Our goal is a crystal with a net spin moment per atom of 2.2 μB, within 0.1 μB, among 11 crystals that contain iron. With revTPSS in VASP, we calculate one candidate at a time until we find one. All calculations start from structures that were relaxed with r2SCAN in a previous step. The following table shows the density of states near the Fermi level for each candidate, as obtained in earlier calculations.

| candidate | structure | DOS within 0.2 eV of the Fermi level (states/eV per atom) |
|---|---|---|
| FeRuSb2O6 | R3 | 0.607 |
| Fe3Ni3Pt2 | P-4m2 | 0.887 |
| MnFe2PdPt2 | P4/mmm | 0.652 |
| MnFe3Co2 | P-3m1 | 0.715 |
| FeHSeO | Pm | 0.336 |
| Fe2NiPt | Pmmm | 0.637 |
| Fe2CoNi3Pt2 | Pmmm | 0.568 |
| Fe3Co2Pt | P-3m1 | 1.096 |
| Fe3Co2Pd | P-3m1 | 1.075 |
| FeRuBi2O6 | R3 | 0.571 |
| Sc2FeRuO6 | R3 | 0.446 |

Among crystals that contain iron, earlier results show that the net spin moment per atom is mostly larger when the density of states near the Fermi level is higher, which gives us a sensible order in which to test the candidates.

1. We begin the search with Fe2NiPt, obtaining a net spin moment per atom of 1.7 μB.
2. Because the value is below the target, we look for a higher density of states near the Fermi level and take Fe3Ni3Pt2 (0.887 states/eV per atom). Its result is 1.5 μB.
3. The result for Fe3Ni3Pt2 moved away from the target, against the rule of thumb, so the density of states near the Fermi level is not all that counts. We continue the search. Since we are below the target, the next candidate should have a higher density of states near the Fermi level. We choose Fe3Co2Pt, whose density of states near the Fermi level is 1.096 states/eV per atom, and get 2.2 μB.

This is the crystal we wanted, found after three runs.